The aim is to identify, among 12 crystals that contain antimony, a crystal whose volume per atom is 30.09 Å³ within 0.30 Å³. Calculations with LDA in GPAW 26.7.0 are performed on one candidate at a time.

Each candidate's mean atomic mass has been determined previously and is shown below.

```
candidate       structure  mean atomic mass (u)
In3SbAs2            I-4m2                 102.7
In2BSb3             I-4m2                 101.0
Cs2AgSbCl6          Fm-3m                  70.8
InAuSb2              P3m1                 138.8
Al4SbAsP2           P-42m                  45.8
Al2In4B2SbAs7        Amm2                  73.8
Al2In4B2Sb3As5         Pm                  79.7
Al4SbP3              Pmm2                  40.3
Lu3YNi4Sb4          P-43m                 111.3
Al4SbAs2P              Pm                  51.3
AlGa2SbP2           I-4m2                  58.4
In3Sb                Pmm2                 116.6
```

Prior results for crystals that contain antimony suggest that the volume per atom is mostly larger where the mean atomic mass is higher, and the search makes use of this relation. The initial candidate, Al2In4B2Sb3As5, gives a value of 24.00 Å³. This result is too low, so a crystal with a higher mean atomic mass is taken next: InAuSb2, whose mean atomic mass is 138.8 u. It gives 29.96 Å³. With 29.96 Å³, InAuSb2 satisfies the target of 30.09 Å³, after two runs.